Which of these 8 crystals of space group Immm reaches an effective hole mass of 0.28 mₑ (within 0.05 mₑ)? We check one candidate after another with r2SCAN calculations in the unnamed code. Here is the band gap of each candidate, taken from earlier calculations.

```
candidate  band gap (eV)
Sc4AlN5             0.62
Sc4GaN5             0.81
HfTiSi2O8           1.85
Sc4InN5             1.00
Li2Ag2SO            1.46
Ba2SrS3             2.65
Y2TaN3O             0.58
Hf2GeSnO8           2.69
```

Among crystals of space group Immm, a larger band gap has mostly gone together with a larger effective hole mass in earlier results, which helps guide the choice here. The first candidate, Li2Ag2SO, gives 0.87 mₑ. That is too high. The next candidate, Sc4AlN5, has a smaller band gap (0.62 eV) and gives 0.38 mₑ. Too high, so the next candidate should have a smaller band gap. We take Y2TaN3O (0.58 eV) and get 0.30 mₑ. The result falls inside the tolerance, so this crystal is the one we were after.